We searched 10 crystals of space group P4/nmm for one with a maximum atomic spin moment of 5.43 μB, within 0.20 μB, calculating the maximum atomic spin moment of each candidate in turn with PBE in the unnamed code.

The table below gives the mean nearest-neighbour distance for each candidate, taken from calculations made earlier.

```
candidate   mean nearest-neighbour distance (Å)
DyTiSi                                    2.789
TmCuAs2                                   2.685
YTiSi                                     2.791
ErCuAs2                                   2.686
CoPt                                      2.559
NaEuInHg                                  3.306
LiLaVO4                                   2.025
BaSrTiRuO6                                2.143
NdSbTe                                    3.169
NdHS                                      2.549
```

Earlier results for crystals of space group P4/nmm showed that those with a larger mean nearest-neighbour distance mostly had a larger maximum atomic spin moment, and this guided the choice of candidates. YTiSi was taken first, and its maximum atomic spin moment came out at 0.24 μB. Since the value was too low, the next candidate had a larger mean nearest-neighbour distance. This was NaEuInHg, with a mean nearest-neighbour distance of 3.306 Å, and it gave 6.82 μB. A linear estimate based on the last two results gave a mean nearest-neighbour distance of about 3.197 Å. NdSbTe, with 3.169 Å, came nearest of the candidates left and gave 3.16 μB. At this point the search was ended. The results gathered over three runs and the rule behind the search indicated a mean nearest-neighbour distance between 3.169 Å and 3.306 Å for the wanted crystal, but no candidate that had not yet been tried lay there. The closest value recorded was 6.82 μB, found for NaEuInHg.